The goal is a mean nearest-neighbour distance of 2.12 Å for ScInN2 (Pmm2), within 0.01 Å. We vary the share of In replaced by Al and calculate with SevenNet-l3i5 in SevenNet. Calculations are available only at 0, 33.3, 66.7 and 100 %.

We start at 33.3 %. This gives 2.22 Å. This exceeds the target. A single run gives no direction. At 0 %, the result is 2.29 Å. A linear estimate from the last two runs gives about 81 %. We run at 66.7 %, the closest setting, and obtain 2.14 Å. The direction is right. The step was not large enough, so we continue to 100 %. It gives 2.09 Å. Results for 66.7 % and 100 % enclose the target of 2.12 Å. These settings are neighbours, and both miss the tolerance. The best result is 2.14 Å, for 66.7 %. Interpolating linearly gives an estimate of about 80 %.